# How the strain along [010] under uniaxial stress is chosen to give CuAg5Sn2 (Pmm2) a wanted transverse strain

At which strain along [010] under uniaxial stress does the transverse strain of CuAg5Sn2 (Pmm2) come to -0.18 %, within 0.04 %? This is found out here by a series of calculations with r2SCAN, carried out in VASP 6.6.1. Calculations can be run only at the following settings: -1, -0.5, +0.5 and +1 %.

The first run is made at -0.5 %, and a value of 0.18 % is obtained. A value that is too high has been obtained. As a crystal that is stretched in one direction usually shrinks across it, the next run is made at +1 %. This run yields -0.37 %. A linear estimate from the last two runs puts the target at about +0.48 %. Since the nearest setting that can be used is +0.5 %, the next run is made there. It gives -0.19 %. The difference from the target, -0.18 %, is now within the tolerance, so the search can be ended.